A search of crystals of space group I4/mmm that contain oxygen for a prescribed density of states near the Fermi level

Calculations with PBEsol in SIESTA are made, one candidate after another, to find which of 12 crystals of space group I4/mmm that contain oxygen reaches a density of states near the Fermi level of 0.40 states/eV per atom within 0.01 states/eV per atom. The crystal structures had previously been relaxed with r2SCAN, and these calculations were made on the relaxed structures. As a guide, the table below gives the mean atomic mass, which is known for every candidate:

| candidate | mean atomic mass (u) |
|---|---|
| MgAl2O4 | 20.3 |
| Sr2WO4 | 60.4 |
| Ba2Fe2Se2Cl2O | 70.1 |
| La2NiO4 | 57.2 |
| Ca2CuCl2O2 | 35.2 |
| Sr2VO4 | 41.5 |
| In2NiO4 | 50.3 |
| Y2NiO4 | 42.9 |
| Ba2Fe2Se2OF2 | 66.5 |
| Sc2NiO4 | 30.4 |
| La2YO2 | 79.7 |
| Ga2NiO4 | 37.4 |

The choice follows a trend seen in earlier results for crystals of space group I4/mmm that contain oxygen, in which a higher mean atomic mass mostly goes with a higher density of states near the Fermi level. The first candidate is Sr2WO4, for which the density of states near the Fermi level comes out as 0.33 states/eV per atom. Being too low, this result points to a crystal with a higher mean atomic mass. The choice falls on Ba2Fe2Se2OF2 (66.5 u), which yields 0.34 states/eV per atom. As the result falls short of the target, the next candidate should have a higher mean atomic mass. Ba2Fe2Se2Cl2O, with 70.1 u, gives 0.40 states/eV per atom. This crystal therefore meets the requirement, and the search ends.